### Which pressure gives TaNbO5 (Pm) the wanted mean nearest-neighbour distance

For TaNbO5 (Pm), we look for the pressure at which the mean nearest-neighbour distance equals 1.920 Å to within 0.001 Å. Each run uses PBE in VASP. The setting can take the values 0, 1.5, 3, 4.5 and 6 GPa, and runs at intermediate settings are not possible.

The search begins at 1.5 GPa, which gives 1.930 Å. The current result is too high, and pressure usually brings the atoms closer together. The search accordingly continues with 3 GPa and obtains 1.925 Å. Drawing a straight line through the last two points gives about 4.5 GPa. The nearest setting we can use, 4.5 GPa, yields 1.920 Å. With this, the target is met and the search is complete.